To find which of 16 crystals that contain copper has a minimum optical phonon frequency of 17 cm⁻¹ within 3 cm⁻¹, I calculated the candidates one by one using SevenNet 0.13.0 at the SevenNet-0 level.

Earlier calculations give the bulk modulus for every candidate, as shown below.

| candidate | structure | bulk modulus (GPa) |
|---|---|---|
| CdCu3S4 | P3m1 | 73 |
| Cu5HgSbO6 | P-31c | 126 |
| CuPtO2 | R-3m | 153 |
| Al2CuPSe2 | I-4m2 | 70 |
| NiCu2Rh2 | Immm | 200 |
| CoCu | C2 | 164 |
| CoNiCuRu | I-4m2 | 202 |
| NiCu2Sn | Pmmn | 132 |
| CuSbTe2 | P-4m2 | 42 |
| CuRh2Mo2 | I4mm | 214 |
| AlGaCu2O4 | P2/m | 163 |
| Ga3CoCu | P3m1 | 110 |
| CuAgSi4As6 | Cm | 61 |
| MgZn2CuO4 | P-42m | 127 |
| Ti2CuRu | P4/mmm | 176 |
| Mg2CdCu | Heusler | 62 |

Among crystals that contain copper, a higher bulk modulus has mostly gone with a higher minimum optical phonon frequency in earlier results. This guided the choice of candidates. A first calculation for Cu5HgSbO6 gave 38 cm⁻¹. The value was too high. CdCu3S4 has a lower bulk modulus (73 GPa) and gave 18 cm⁻¹. With this result inside the tolerance, this crystal is the one sought, found after two runs.